At which biaxial strain in the (001) plane does the minimum direct gap of BaCaTi2O6 (P4mm) come to 2.336 eV, within 0.009 eV? This is determined below with PBE in Quantum ESPRESSO 7.5. The settings considered here are restricted to -3, -1.5, 0, +1.5 and +3 %.

The first run, at 0 %, yields 2.368 eV. As the value lies above the target and one run alone does not indicate the trend, -3 % is tried next, giving 2.442 eV. From a straight line through the two most recent results, the target is expected at about +1.3 %. The run is made at +1.5 %, the nearest available setting, and gives 2.332 eV. This lies within the tolerance, and the search was concluded after three runs.